Among 13 crystals that contain antimony, we look for a minimum direct gap of 1.988 eV, give or take 0.080 eV. The candidates are calculated one after another using PBE0 in VASP. We took structures that had already been relaxed with PBEsol. For every candidate, the mean atomic mass is already known and listed here.

| candidate | mean atomic mass (u) |
|---|---|
| Li3Sb (Fm-3m) | 36 |
| NbFeSb (half-Heusler) | 90 |
| Ga6SbAsP4 (Cm) | 62 |
| Al3GaSb2As2 (R3m) | 68 |
| Cs2CuSbF6 (P4/mmm) | 57 |
| AlSb (zinc blende) | 74 |
| AlGaIn2Sb4 (R3m) | 102 |
| Ga3SbAsP (P3m1) | 73 |
| Al2In4Sb3P3 (P3m1) | 81 |
| Ga7SbAs2P4 (Cm) | 63 |
| GaIn3Sb4 (P-43m) | 113 |
| InAlSb2 (P-4m2) | 96 |
| Mg2SiSnSb4 (I-4) | 85 |

We let earlier results for crystals that contain antimony guide the choice. In those, the ones with a higher mean atomic mass mostly have a smaller minimum direct gap. We start with AlSb, whose minimum direct gap comes out as 3.085 eV. That is too high, so the next candidate should have a higher mean atomic mass: AlGaIn2Sb4, with 102 u. It gives 1.023 eV. A linear estimate from the last two results points to a mean atomic mass near 89 u. Among those left, NbFeSb is closest with 90 u, and its result is 2.866 eV. The last two results, joined by a straight line, call for a mean atomic mass of about 96 u. We take InAlSb2, the nearest remaining match at 96 u, and get 1.942 eV. This crystal is the one we were looking for, and the search stops here.